Using GPAW 26.7.0 with PBE, we calculate the maximum zone-centre phonon frequency without LO shift of 11 crystals of space group P3m1, one at a time, until one reaches 180 cm⁻¹ within 20 cm⁻¹.

The mean atomic mass is already known for each candidate and is listed below.

```
candidate   mean atomic mass (u)
SiSnP2                        52
MgHgO2                        64
SnPb2SeS2                    113
Cd2Hg2TeS3                   106
In3SbAsP                      95
Zn2HgTeSe2                   103
Al2GaSb3                      81
YAlO3                         33
Cd3TeSeS                      96
AlWN2                         60
AuSbTeSe                     131
```

In earlier results for crystals of space group P3m1, candidates with a higher mean atomic mass were mostly those with a lower maximum zone-centre phonon frequency without LO shift. This informs which one we try next. The first candidate is MgHgO2, with a maximum zone-centre phonon frequency without LO shift of 547 cm⁻¹. The result is above the target. Next is SnPb2SeS2, with a higher mean atomic mass of 113 u, giving 220 cm⁻¹. To bring the value down, the search moves to a higher mean atomic mass and takes AuSbTeSe (131 u), which gives 132 cm⁻¹. The search ends without a hit. Going by the results so far and the rule we followed, the mean atomic mass of the wanted crystal should lie between 113 u and 131 u. None of the untried candidates meets this. For reference, the nearest result was 220 cm⁻¹, for SnPb2SeS2.